**Search among crystals that contain aluminium for a specified mean nearest-neighbour distance**

The aim was to find which of 14 crystals that contain aluminium has a mean nearest-neighbour distance of 2.4756 Å to within 0.0200 Å. Candidates were calculated one after another with the unnamed code at the r2SCAN level. The candidates are listed below together with their known mean atomic mass.

| candidate | structure | mean atomic mass (u) |
|---|---|---|
| AlGa3Hg2Se4 | Cm | 95.32 |
| LiAlCd2Se4 | I-42m | 71.83 |
| Sc2AlN3 | I4/mmm | 26.49 |
| AlCuPt2 | I-4m2 | 120.17 |
| Al5Ga2InAs2P6 | P1 | 45.30 |
| La2AlRuO6 | Fm-3m | 50.19 |
| ZrAl4C4 | P-3m1 | 27.47 |
| BaNb2Al2Pb3O12 | I4mm | 59.53 |
| Y6Al2C | Fm-3m | 66.60 |
| ScAlIn4As2N4 | P3m1 | 61.42 |
| AlInBSb3 | Cm | 86.32 |
| AlIn2BiAs2 | Cm | 102.57 |
| AlCu | R-3m | 45.26 |
| ZrHf3Al2C2 | P3m1 | 88.09 |

Among crystals that contain aluminium, a higher mean atomic mass has been found in earlier results to go mostly with a larger mean nearest-neighbour distance, and the selection was guided accordingly. For BaNb2Al2Pb3O12, the first candidate, the mean nearest-neighbour distance was calculated as 2.0936 Å. As the value was too low, AlIn2BiAs2 was taken next because of its higher mean atomic mass of 102.57 u. A value of 2.5828 Å was obtained. According to a linear estimate, the target corresponded to a mean atomic mass of about 93.14 u. The next candidate was AlGa3Hg2Se4 (95.32 u), which gave 2.7015 Å. With AlGa3Hg2Se4, the result departed from the target despite the rule of thumb, so the mean atomic mass is evidently not decisive on its own. The search was then continued. A crystal with a lower mean atomic mass was required, since the result was too high. For LiAlCd2Se4, with 71.83 u, the calculation yielded 2.4838 Å. With this value, the crystal sought was found, and no further candidates were examined.